Which of 11 sheets that contain sulfur has an electron affinity of 4.037 eV within 0.080 eV? The electron affinity is calculated with rev-vdW-DF2 in VASP 6.6.1, one candidate at a time. From earlier calculations, the candidates have the following band gaps.

```
candidate            form  band gap (eV)
Sn2SbS2I3    single layer           1.14
Sc2Ge2S5     single layer           1.06
ZrSn2S6          2 layers           0.83
GeSnS3       single layer           1.82
CrPS4        single layer           0.67
HfSeS            3 layers           0.48
Hf4TiSnS12       2 layers           0.45
Ge6Sn2Se5S3  single layer           1.06
W2TeS3           2 layers           0.94
MgSnP2S6         2 layers           1.77
ZrHfSn2S8    single layer           1.26
```

The choice uses the trend found earlier for sheets that contain sulfur: a larger band gap mostly comes with a smaller electron affinity. We start with Hf4TiSnS12, whose electron affinity comes out as 6.080 eV. Being too high, the result calls for a larger band gap. MgSnP2S6, with 1.77 eV, gives 4.090 eV. This result is within tolerance of the target, so this is the crystal sought.